**Screening zinc vacancies for a target defect formation energy**

Out of 12 zinc vacancies, I want one whose defect formation energy comes to 3.6 eV within 0.1 eV. The calculations use PBE in VASP, and I do them for one candidate at a time. Earlier calculations give the outward shift of the neighbours for each candidate, as follows.

| candidate | crystal structure | defect | mean outward shift of neighbours (Å) |
|---|---|---|---|
| Zn2SiO4 | I-42d | Zn vacancy, cell of 27 atoms | 0.12 |
| Zn5CdO6 | P3m1 | Zn vacancy (site 3 of 5), cell of 35 atoms | 0.30 |
| MgZn3O4 | Pm-3m | Zn vacancy, cell of 31 atoms | 0.15 |
| MgZn2CdS4 | P3m1 | Zn vacancy (site 1 of 2), cell of 31 atoms | 0.09 |
| Zn5SeS4 | I-4 | Zn vacancy (next to 3 S and 1 Se), cell of 29 atoms | -0.06 |
| MgZnSe2 | P3m1 | Zn vacancy (site 1 of 3), cell of 35 atoms | 0.08 |
| MgZnO2 | R-3m | Zn vacancy, −1.6% biaxial strain in the (0001) plane, cell of 27 atoms | 0.13 |
| Zn4CdSeS4 | R3m | Zn vacancy (site 1 of 4), cell of 29 atoms | -0.04 |
| ZnInAg6 | P4/mmm | Zn vacancy, cell of 31 atoms | -0.01 |
| Zn2BeTeS2 | Imm2 | Zn vacancy (next to 4 S), cell of 29 atoms | -0.03 |
| ZnSiN2 | P3m1 | Zn vacancy, cell of 35 atoms | 0.00 |
| ZnCd2TeSeS | Pmm2 | Zn vacancy (next to 2 S and 2 Te), cell of 23 atoms | -0.08 |

Earlier results for zinc vacancies show that those with a larger outward shift of the neighbours mostly have a higher defect formation energy. I used this to guide the choice. For the Zn vacancy in ZnCd2TeSeS, the first candidate, I get 2.7 eV. Since the result is below the target, I picked a crystal with a larger outward shift of the neighbours: the Zn vacancy in ZnInAg6, at -0.01 Å. It gives 0.8 eV. Contrary to the rule, the Zn vacancy in ZnInAg6 ends up further from the target. Outward shift of the neighbours does not decide everything, and the search goes on. Since the result is below the target, I picked a crystal with a larger outward shift of the neighbours: the Zn vacancy in MgZn3O4, at 0.15 Å. It gives 3.6 eV. That is within tolerance of the target, so this is the crystal the search was for.